### The density of CoSn (P6/mmm) as a function of share of Co replaced by Mn

We want to find the share of Co replaced by Mn at which the density of CoSn (P6/mmm) comes to 8.64 g/cm³, to within 0.04 g/cm³, and use SevenNet-0 calculations in SevenNet 0.13.0 for this purpose. It is worth keeping in mind that the runs are limited to a fixed set of settings, namely 0, 33.3, 50 and 83.3 %.

A first calculation at 50 % yields 8.02 g/cm³.

The result is too low, but from one point we cannot yet see the direction. A second run at 83.3 % gives 7.74 g/cm³.

The value moved away from the target, so the next setting is 0 %, on the opposite side. The result is 8.61 g/cm³.

This is within the tolerance of the target, so the search ends here.